At which biaxial strain in the (001) plane does TiSiN2O (Cc) have a mean nearest-neighbour distance of 1.709 Å, to within 0.001 Å? We address this with LDA calculations in SIESTA. Calculations could be carried out at -1.2, 0, +1.2 and +2.4 % and at no other settings.

At +2.4 %, the calculation yields 1.715 Å. The value obtained so far is too high. Since stretching a crystal usually moves its atoms apart, the search moves to 0 %. This run gives 1.703 Å. The last two runs suggest, on a straight line, a setting of about +1.2 %. The closest available choice is +1.2 %, which gives 1.709 Å. The tolerance is met, and the search stops after three runs.